Finding a crystal with a set Grüneisen parameter among crystals of space group P4/mmm

The task is to find, among 11 crystals of space group P4/mmm, one whose Grüneisen parameter is 1.79, within 0.03. Candidates are calculated one after another with PBEsol in VASP.

The candidates and their bulk modulus, as found in earlier calculations, are these:

```
candidate  bulk modulus (GPa)
Al2NiOs                 213.7
K2PtCl4                  14.3
La2PSe                   79.7
LaYSe2                   81.6
La2PS                    84.9
Al2RuOs                 238.0
NiCu2Ag                 164.0
Ba2TeSe                  35.5
CuRu                    238.7
CaCdO2                  128.0
NiCu2Hg                 157.0
```

Earlier results for crystals of space group P4/mmm point to a trend. A higher bulk modulus mostly comes with a larger Grüneisen parameter, so we pick candidates accordingly.

We start with CuRu. Its Grüneisen parameter comes out as 2.35.

The last value is too high. A lower bulk modulus points to CaCdO2, at 128.0 GPa, which gives 1.77.

This crystal meets the target, and the search ends after two runs.